For Ga2TeSe (P-6m2), we search for the share of Se replaced by S that gives a volume per atom of 27.237 Å³ within 0.080 Å³. The calculations use PET-OMat-S+D3(BJ) in UPET. The available settings are 0, 25, 50, 75 and 100 %, and no others.

At 100 %, the first run yields 25.655 Å³. A first result below the target at the outermost setting leaves only one direction open. The search therefore turns to 75 % and finds 26.048 Å³. The last step goes the right way but not far enough, so we continue to 25 % and obtain 26.794 Å³. The result approaches the target but does not reach it. A run further on, at 0 %, gives 27.195 Å³. The result meets the target within the tolerance, and the search stops after four runs.

For reference, the table below collects every run from the preceding paragraphs in chronological order.

```
share replaced (%)  volume per atom (Å³)
100                               25.655
75                                26.048
25                                26.794
0                                 27.195
```